The question is at which strain along [110] under uniaxial stress the volume per atom of GePbC2 (P-4m2) comes to 15.475 Å³, within 0.010 Å³. It is settled by PBE calculations run in VASP. Calculations are available at -2, -1, 0, +1 and +2 % and at no other settings.

The first run, at -2 %, gives 15.421 Å³. Current result too low, and stretching a crystal usually gives it more volume, so the search moves to 0 %. Result: 15.544 Å³. A linear estimate from the last two runs points to about -1.1 %. The closest available setting, -1 %, gives 15.481 Å³. With 15.481 Å³ at -1 %, the search ends after three runs.

Table of these runs, chronological:

| strain (%) | volume per atom (Å³) |
|---|---|
| -2 | 15.421 |
| 0 | 15.544 |
| -1 | 15.481 |